In this example we search for a value of the biaxial strain in the (001) plane. At that value, the volume per atom of ScIn3 (Cu3Au type) should be 22.1 Å³, give or take 0.1 Å³. We use PBEsol in VASP for every run. Keep in mind that only a few settings are available. They are -2, -1, 0, +1 and +2 %.

We begin at -1 %. The first run gives 21.8 Å³. The current value is too low. Here the physics helps, since stretching a crystal usually gives it more volume. The next setting is therefore 0 %. It gives 22.1 Å³. This result is within the tolerance. No more runs are needed.